My target is a volume per atom of 18.50 Å³ for TaFeS4 (P-6m2), with a tolerance of 0.06 Å³. I vary the biaxial strain in the (0001) plane and calculate each setting with rev-vdW-DF2 in VASP 6.6.1. Runs are possible only at 0, +1.5, +3 and +4.5 %, so the answer has to come from these settings.

I started at 0 %, which gives 17.71 Å³. The value so far was too low. Since stretching a crystal usually gives it more volume, I moved to +1.5 %, on the side this points to, and obtained 18.10 Å³. Fitting a line to the last two runs puts the target at about +3.0 %, so I went to +3 % as the nearest setting. It gives 18.50 Å³. This is within the tolerance, so I stopped the search after three runs.